Finding a crystal with a specified Debye temperature among crystals of three elements

Among 12 crystals of three elements, one with a Debye temperature of 224.3 K (within 20.0 K) is sought. Candidates are calculated one after the other with PET-OMAD-S in UPET.

From earlier calculations, mean nearest-neighbour distance is available for every candidate and is given in the table below.

| candidate | mean nearest-neighbour distance (Å) |
|---|---|
| Cu2AgPd (P4/mmm) | 2.6367 |
| AlGa4As5 (Imm2) | 2.4529 |
| TaWB2 (R-3m) | 2.2373 |
| AlInS3 (R32) | 2.4489 |
| HfAl3B8 (P6/mmm) | 1.9521 |
| GaSn2N (P6_3/mmc) | 2.5889 |
| Zn3BeSe4 (P-43m) | 2.3219 |
| Sc3AlN4 (Imm2) | 2.0447 |
| LuPd2Pb (Heusler) | 2.9102 |
| Ti4C3N (Pm-3m) | 2.1338 |
| Ta5WN6 (Pmm2) | 2.1962 |
| SiPb2C (Cm) | 2.2224 |

The choice was guided by a trend seen in earlier results for crystals of three elements: a larger mean nearest-neighbour distance mostly comes with a lower Debye temperature.

TaWB2 was calculated first and gives 471.5 K. This is too high, so a crystal with a larger mean nearest-neighbour distance is taken next: GaSn2N, with a mean nearest-neighbour distance of 2.5889 Å. It gives 213.8 K. With the target of 224.3 K matched within tolerance, the search ends at this crystal after two runs.